# The ionisation energy of films that contain oxygen and how to select by it

Using HSE06 calculations in the unnamed plane-wave code, one crystal at a time, we look among 9 films that contain oxygen for an ionisation energy of 8.90 eV, within 0.10 eV. From earlier calculations we have the mean nearest-neighbour distance for each candidate. These values are shown below.

```
candidate,crystal structure,film,mean nearest-neighbour distance (Å)
Ag2SeO4(001),Fddd,9.4 Å,1.855
SrW2O6(010),C2/m,13.2 Å,1.925
ScHfTaO6(100),P4_2nm,9.6 Å,1.950
Ca2PtO4(100),Pbam,8.6 Å,2.075
K2Ge2Pb2O7(10-10),P-3,15.0 Å,1.963
TeO2(100),P2_12_12_1,6.4 Å,1.861
ZnMoO4(001),P2/c,9.7 Å,1.784
Ba2Sn3O8(110),C2/m,17.1 Å,2.117
Ba4P2O(110),Cmce,13.0 Å,2.810
```

Earlier results for films that contain oxygen show that mean nearest-neighbour distance and ionisation energy mostly move in opposite directions, so that a larger mean nearest-neighbour distance tends to go with a smaller value of ionisation energy. We use this to guide the choice among the candidates.

1. We start with K2Ge2Pb2O7(10-10), for which the calculation gives 5.60 eV.
2. That falls short, so we pick a candidate with a smaller mean nearest-neighbour distance, namely ZnMoO4(001) (1.784 Å), which yields 8.93 eV.

We have therefore found the crystal we were looking for, after two runs in total.